# Setting the lattice parameter c of Zr5CuPb3 (P6_3/mcm) by pressure

At which pressure does the lattice parameter c of Zr5CuPb3 (P6_3/mcm) reach 5.944 Å, within 0.002 Å? Calculations with PBE in the unnamed code are used to find out. The available settings are limited to 0, 0.5, 1 and 2 GPa.

The search opens with a run at 0 GPa. The result is 5.956 Å.

0.5 GPa comes next, because the value is too high and pressure usually shortens the lattice parameters. This run gives 5.945 Å. Close enough to 5.944 Å, so no further runs are needed.